The aim of this part of the work was to locate the biaxial strain in the (0001) plane for which the volume per atom of TiPbBi2O6 (R3) equals 15.13 Å³ within a tolerance of 0.01 Å³. The calculations were carried out with MACE-MPA-0+D3(BJ) in MACE 0.3.16. Since runs are possible only at -1, 0, +1 and +2 %, the answer is restricted to these values.

We began at +2 %, where the calculation yields 15.32 Å³.

It is known that stretching a crystal usually gives it more volume. As the current result was too high, this pointed to 0 % as the next setting, and the run there gave 15.13 Å³.

The result is thus within the tolerance, and the search concluded after two runs in total.